This search looks for the pressure at which the volume per atom of NaNO3 (R-3c) comes to 10.2 Å³, within 0.1 Å³, using LDA in CP2K. Our setup supports runs at 0, 2.5, 5 and 7.5 GPa only.

A first run at 0 GPa returns 11.4 Å³. The current result is too high, and pressure lowers the volume per atom. The next run therefore uses 2.5 GPa and yields 10.7 Å³. A linear estimate from the last two runs puts the target near 4.3 GPa. We run at 5 GPa, the closest available setting, and obtain 10.2 Å³. With the result inside the tolerance around the target of 10.2 Å³, the search finishes after three runs.